**Matching a target band gap within a set of crystals that contain mercury**

The task is to pick out, from 10 crystals that contain mercury, one that has a band gap of 1.1 eV within 0.1 eV. We calculate the band gap for a single candidate at a time with r2SCAN, run in VASP. Before we start, it helps to look at what earlier calculations tell us. The following table gives the formation energy for each candidate.

```
candidate	formation energy (eV/atom)
Zn3CdHg2S6 (P1)	-0.68
Na2HgO2 (I4/mmm)	-1.22
ZnHg2TeSe2 (P-3m1)	-0.18
CdHgPbTe2Se (Cm)	-0.41
KHgS (C2/m)	-0.78
CsYHgSe3 (Cmcm)	-1.46
GaIn3Hg2Se8 (C2)	-0.59
Hg2GeSnBi3P (P1)	0.13
La2NiHgO6 (R-3)	-2.23
Hg3Pb2Te4Se (Imm2)	-0.25
```

To choose among the candidates, we rely on earlier results for crystals that contain mercury. In those, a higher formation energy has mostly been accompanied by a smaller band gap.

We begin with CdHgPbTe2Se, whose band gap comes out as 0.9 eV. That falls short of the target, so we move to a lower formation energy and calculate Zn3CdHg2S6 (-0.68 eV/atom). The result is 1.3 eV. A linear estimate from the last two results gives a formation energy of about -0.55 eV/atom. The closest remaining candidate is GaIn3Hg2Se8, at -0.59 eV/atom. The result is 1.1 eV. Since this result falls within the tolerance, we have found the crystal that matches 1.1 eV, after three runs.